Among 15 crystals that contain sulfur, we look for one whose band gap is 2.106 eV, allowing 0.100 eV. Each candidate's band gap is calculated in turn using HSE03 in VASP. The crystal structures had been relaxed beforehand with a different method, r2SCAN.

For each candidate, the mean atomic mass is known in advance, as the following table shows.

```
candidate,structure,mean atomic mass (u)
Hg4TeSe2S,Cm,140.00
Ga2S3,Cc,47.13
Mg2ZnCdTeSO2,Pm,52.26
Na4SeS5,Cm,33.12
ZnHgTeS,R3m,106.41
CrAgS2,R3m,56.00
Sr4SeS3,Pm-3m,65.70
In8Te6SeS,Cmm2,112.20
Sc2PbB2S7,R32,45.26
Ge2Bi2S5,Cm,80.39
ZnSO4,F-43m,26.91
PdS,P4_2/m,69.24
Cd4TeSe2S,Cm,95.91
FeS2,Pnnm,39.99
ZrWSn2Se4S4,C2/m,79.72
```

For crystals that contain sulfur, earlier results indicate that the mean atomic mass and the band gap mostly move in opposite directions, with a higher mean atomic mass going with a smaller band gap. We let this guide the search.

Cd4TeSe2S is calculated first, and its band gap is 1.134 eV. That is too low, so the next candidate should have a lower mean atomic mass: ZrWSn2Se4S4, with 79.72 u, which gives 0.000 eV. With ZrWSn2Se4S4, the value moved away from the target instead of towards it, which shows that the mean atomic mass is not the only factor. We continue the search. Since the result is below the target, we turn to a crystal with a lower mean atomic mass, namely FeS2 (39.99 u). It gives 2.043 eV. This is the crystal we were looking for, so the search ends here after three runs.